Target: a band gap of 5.26 eV for Mg2PN3 (Cmc2_1), within 0.01 eV, reached by adjusting the strain along [010] under uniaxial stress. Method: HSE06, in VASP 6.6.1. Calculations are available only at the following settings: -2.4, -1.2, 0, +1.2 and +2.4 %.

Run 1 is made at 0 %. It gives 5.13 eV. The result falls short of the target. With only one run the direction is unclear, so -1.2 % is tried as a second point and gives 5.20 eV. The last two runs, joined by a straight line, point to roughly -2.2 %. The closest setting that can be used is -2.4 %, and it yields 5.26 eV. At -2.4 %, with 5.26 eV, the target is met, after three runs in total.